The question is at which pressure the band gap of Li8PtO6 (R-3) reaches 2.40 eV, within 0.01 eV. This is answered by calculations with PBEsol in VASP. The available settings are limited to 0, 2.5, 5 and 10 GPa.

The initial run was done at 0 GPa and yields 2.18 eV. A result that is too low at the edge of the range leaves only one direction open. Accordingly, 2.5 GPa was chosen next, giving 2.24 eV.

A linear estimate from the last two runs puts the target at about 9.2 GPa. The closest setting available, 10 GPa, was used and gives 2.39 eV. This falls within the tolerance, so the search is complete after three runs.